We want to find the biaxial strain in the (0001) plane at which the density of SiGeSn2 (P3m1) comes to 4.97 g/cm³, to within 0.01 g/cm³, using PET-OMAD-S calculations in UPET. We can run the calculation at -0.75, 0, +0.75 and +1.5 %, but not at settings between these values.

At 0 %, the starting point, the result is 5.07 g/cm³. Our current value was too high. Physics helps here: stretching a crystal usually lowers its density. That fixes the side of the next setting, +0.75 %, and the run there gave 5.02 g/cm³.

A linear estimate from the two most recent runs gives about +1.50 %. The nearest available setting is +1.5 %, which yields 4.97 g/cm³. That result falls inside the tolerance, and the search ends after three runs.